This search targets a mean nearest-neighbour distance of 2.9649 Å, within 0.0020 Å, for PbCl2 (single layer). The variable is the biaxial strain in its plane, and PET-OMat-S calculations in UPET supply each value. We restrict the runs to 0, +1.5, +3 and +4.5 %, and no intermediate settings are computed.

Starting at 0 %, we find 2.9425 Å.

The current result is too low, and stretching a crystal usually moves its atoms apart. The next run therefore uses +3 % and yields 2.9657 Å.

This is within the tolerance of the target value, so the search ends.

From an interpolation between the runs, exactly 2.9649 Å falls at about +2.90 %.